We seek the biaxial strain in the (001) plane at which Al7InN8 (P4/mmm) has a minimum direct gap of 4.13 eV, within 0.04 eV. The answer comes from r2SCAN calculations in VASP. These calculations start from structures relaxed beforehand with PBEsol. The calculations can be done at 0, +1, +2 and +3 % only.

The search begins at 0 %, with a result of 4.38 eV. The search started from an extreme setting. That run gave a value that was too high. All remaining settings therefore lie on one side. The next choice was +2 %, which gave 3.89 eV.

The last two runs suggest, on a straight line, about +1.0 %. So the next run is at +1 %, the nearest setting. It gives 4.13 eV. This matches the target within the tolerance, so the search ends after three runs.